### Among crystals of space group P6/mmm: which crystal has the mean nearest-neighbour distance we need

Which of 12 crystals of space group P6/mmm has a mean nearest-neighbour distance of 2.134 Å, within 0.030 Å? We calculate the mean nearest-neighbour distance with PW91 in SIESTA 5.4.2, one candidate at a time. For each candidate we already know the mean atomic mass. The table lists it.

| candidate | mean atomic mass (u) |
|---|---|
| WO3 | 57.96 |
| WS3 | 70.00 |
| SrGa2 | 75.69 |
| Ta | 180.95 |
| CaPd5 | 95.36 |
| LaNi5 | 72.06 |
| LaPt5 | 185.72 |
| YGa2 | 76.12 |
| LaPd5 | 111.83 |
| YC2 | 37.64 |
| Zr | 91.22 |
| YP2 | 50.28 |

We can lean on earlier results for crystals of space group P6/mmm. In those, crystals with a higher mean atomic mass mostly had a larger mean nearest-neighbour distance. The choice follows this trend. First candidate: CaPd5. Its mean nearest-neighbour distance is 2.750 Å. This is too high, so we go to a crystal with a lower mean atomic mass. That is YC2, with 37.64 u. Its result is 2.113 Å. That is close enough to 2.134 Å. This crystal is the one we wanted.